For AlCu (WC type), we seek the strain along [0001] under uniaxial stress that brings the minimum optical phonon frequency to 169.8 cm⁻¹, allowing a deviation of 1.0 cm⁻¹. The values come from UPET calculations with PET-OMAD-S. Calculations are available at -2.25, -1.5, -0.75 and 0 % and at no other settings.

The search opens with a run at 0 %, which gives 166.7 cm⁻¹.

The first run was placed at one end of the range of settings, and its result came out too low. Only settings on one side are left to try, so the search moves to -1.5 %, which gives 173.2 cm⁻¹.

The linear estimate from the last two runs is about -0.72 %, and the nearest available setting, -0.75 %, yields 172.6 cm⁻¹.

Both -0.75 % and 0 %, adjacent in the list of settings, give results on opposite sides of the target of 169.8 cm⁻¹, and neither is close enough. The nearer is -0.75 %, with 172.6 cm⁻¹. Interpolating linearly between them gives about -0.39 %.

All runs described above are collected in the following table, in the order in which they were carried out.

```
strain (%)  min. optical phonon at Γ (cm⁻¹)
0                                     166.7
-1.5                                  173.2
-0.75                                 172.6
```